Which of these 16 crystals that contain titanium has a density of 4.11 g/cm³, to within 0.20 g/cm³? We work through them one at a time with PET-OMat-S in UPET. Below is the mean atomic mass of each candidate, known before the search starts.

| candidate | mean atomic mass (u) |
|---|---|
| TiRu3O8 (Immm) | 39.92 |
| TiVGe2 (Immm) | 61.02 |
| Sr2TiSnO6 (Pmm2) | 43.78 |
| TiTaSi (P-62m) | 85.63 |
| HfTiV2Si4 (Pm) | 55.07 |
| TiRe2Mo (Heusler) | 129.06 |
| TiCrS2 (P-3m1) | 41.00 |
| TiMnAl2O6 (R3) | 25.28 |
| CaTiCo10 (P6/mmm) | 56.44 |
| TiW2MoSi8 (Cmmm) | 61.35 |
| ZrTi2NbN4 (P4/mmm) | 41.99 |
| TiAl2W3C2 (P3m1) | 84.67 |
| Ti3VO8 (Cm) | 26.88 |
| Ti2Co2SiGe (P-6) | 52.39 |
| ZrTiC2 (Pmmn) | 40.78 |
| BaTi2SnO6 (P4/mmm) | 44.78 |

A useful guide for crystals that contain titanium: in earlier results, a higher mean atomic mass mostly came with a higher density. We choose candidates with this in mind.

1. Our first calculation is for TiTaSi: 8.99 g/cm³.
2. That is too high, so next we take a crystal with a lower mean atomic mass: TiRu3O8, whose mean atomic mass is 39.92 u. It gives 6.18 g/cm³.
3. The result is above the target. We move to a lower mean atomic mass and pick TiMnAl2O6 (25.28 u), which gives 4.23 g/cm³.

That meets the target of 4.11 g/cm³ within the tolerance, and the search stops here.